The aim is to find which of 9 crystals that contain gallium has a band gap of 1.0 eV, within 0.1 eV. The band gap is calculated for one candidate at a time with MS2 in GPAW. The calculations used crystal structures that had been relaxed beforehand with PBE. Each candidate's mean atomic mass is known in advance and is given in the following table.

```
candidate     structure  mean atomic mass (u)
GaIn3Sb4          P-43m                   113
GaFe3             Fm-3m                    59
Ga2AsP           Pmc2_1                    61
GaIn3As4          P-43m                    89
GaAlN2              R3m                    31
AlGaBiP              P1                    84
LuAl2GaO6            R3                    39
Zn2Al2GaInO8       C2/m                    36
GaAlP2             P3m1                    40
```

For crystals that contain gallium, earlier results show that a higher mean atomic mass mostly goes with a smaller band gap, and the choice of candidates followed this trend.

For the first candidate, Zn2Al2GaInO8, the result is 2.5 eV. Since the value is too high, the next candidate is Ga2AsP, with a higher mean atomic mass of 61 u. Its result is 1.3 eV. This is too high, so a crystal with a higher mean atomic mass is next: AlGaBiP, whose mean atomic mass is 84 u. It gives 0.0 eV. We stopped after three runs because no untried candidate has a mean atomic mass between 61 u and 84 u. According to the results and the search rule, this is the range where the wanted crystal should lie. Among the computed crystals, Ga2AsP was closest, at 1.3 eV.